For 9 crystals that contain caesium, an effective electron mass of 0.22 mₑ is sought, within 0.02 mₑ. One candidate at a time is calculated, using PBEsol in ABINIT. For each candidate, minimum direct gap has already been calculated. The results are given in the table.

```
candidate,minimum direct gap (eV)
CsRbSnF6 (P3m1),5.5
CsAu (CsCl type),1.3
CsNaTa2O6 (Amm2),2.7
CsRbZrF6 (P3m1),7.1
CsLuS2 (R-3m),2.6
CsCdBr3 (cubic perovskite),1.1
Cs2LiBiBr6 (Fm-3m),3.2
Cs2Pb2Br3Cl3 (P-4m2),1.6
CsRbHfF6 (P3m1),7.3
```

The choice is guided by earlier results for crystals that contain caesium. In these, a larger minimum direct gap mostly went with a larger effective electron mass.

The search begins with CsNaTa2O6. It gives 0.48 mₑ. The result is too high. A smaller minimum direct gap is therefore sought. Cs2Pb2Br3Cl3 is chosen (1.6 eV), and it gives 0.22 mₑ. With this crystal, the search is complete after two runs.